To find which of 12 crystals of space group P1 that contain phosphorus came to a Debye temperature of 289 K, within 5 K, candidates were calculated singly in the unnamed plane-wave code with PBEsol.

The mean atomic mass was already known for each candidate and is listed below.

| candidate | mean atomic mass (u) |
|---|---|
| Al2Ga4As3P3 | 54.2 |
| Al3Ga3As4P2 | 54.3 |
| AlGa3InBP6 | 45.6 |
| Al2In4SbAs4P | 80.5 |
| Cd2SiGeAsP3 | 61.7 |
| Al3Sb5As4P4 | 69.6 |
| Mg2GeSnAsP3 | 51.0 |
| Ga4In2As3P3 | 68.9 |
| Mg2GeSnAs3P | 62.0 |
| AlGa4InAs3P3 | 61.5 |
| GaIn5As2P4 | 76.5 |
| Cd2SiGeAs3P | 72.7 |

In earlier results for crystals of space group P1 that contain phosphorus, those with a higher mean atomic mass tended to have a lower Debye temperature. Candidates were chosen with this in mind. For the first candidate, Ga4In2As3P3, the result was 331 K. The result was too high, so a crystal with a higher mean atomic mass was taken next: Cd2SiGeAs3P, whose mean atomic mass is 72.7 u. It gave 291 K. With this result the crystal sought was found, and no further candidates were calculated.